The goal is to find the pressure that gives NbC (rock salt) a lattice parameter a of 4.4488 Å, within 0.0020 Å. Calculations with PBEsol in VASP are used for this. The calculations can only be done at 0, 2.5, 5 and 7.5 GPa.

The first calculation is at 7.5 GPa. The result is 4.4151 Å. So far the result is too low. Since pressure usually shortens the lattice parameters, the next setting should be 2.5 GPa. The run with 2.5 GPa gives 4.4367 Å. A linear estimate from the last two runs puts the target near -0.3 GPa. The closest setting I can use is 0 GPa. The result there is 4.4481 Å. This value is close enough to 4.4488 Å. No further runs are needed.